### Selecting crystals that contain tin by their band gap

We looked for a band gap of 1.21 eV, within 0.08 eV, among 15 crystals that contain tin. One candidate at a time was calculated with PBE in GPAW 26.7.0.

The following table reports, for each candidate, the mean nearest-neighbour distance obtained in earlier calculations.

```
candidate    structure  mean nearest-neighbour distance (Å)
HfMn6Ge2Sn4     P6/mmm                                2.624
Zn2SiSnN4           Pc                                1.902
Si5Sn3            C2/c                                2.462
K2HgSnCl6       P4/mmm                                2.881
TaSn             P-3m1                                2.774
Sn2TeSe         P4/mmm                                3.112
Sr2TiSnO6       P4/mbm                                2.127
KScSn2O6        P4/mmm                                2.169
CaMoSnO6          P312                                2.009
LaCu3Sn2        P6/mmm                                2.794
Zr2Al3Sn3        P-4m2                                3.039
SrSn2PbO6         Amm2                                2.154
TiSi2SnO8         Immm                                1.852
HfNi2SnO6           R3                                2.058
SnBi             I-4m2                                3.203
```

The search is guided by a trend seen in earlier results for crystals that contain tin. In these, a larger mean nearest-neighbour distance is mostly accompanied by a smaller band gap.

For the first candidate, Sr2TiSnO6, the band gap came out as 2.00 eV. The last result exceeded the target. We therefore moved to a larger mean nearest-neighbour distance and calculated Si5Sn3 (2.462 Å), obtaining 0.49 eV. A straight line through the last two results puts the target at a mean nearest-neighbour distance of about 2.302 Å. Of the remaining candidates, KScSn2O6 comes nearest, at 2.169 Å, and it gave 1.25 eV. It is therefore the crystal that was looked for. The search required three runs.